## Reaching a set ionisation energy in ZnCl2 (P4_2/nmc) by adjusting the number of layers

For ZnCl2 (P4_2/nmc), the number of layers is varied until the ionisation energy reaches 7.74 eV within 0.01 eV. Each run is a PBE+D3(BJ) calculation in GPAW. Results are available for 1, 2, 3 and 5 layers, and nowhere in between.

At 5 layers, the starting run gives 7.66 eV.
With the first run at an extreme setting and a result below the target, there is no room to go further out. The search continues with 2 layers and obtains 7.68 eV.
Moving the same way, only further, the next run is at 1 layer and gives 7.74 eV.
With 7.74 eV at 1 layer, the target of 7.74 eV is met, and the search ends after three runs.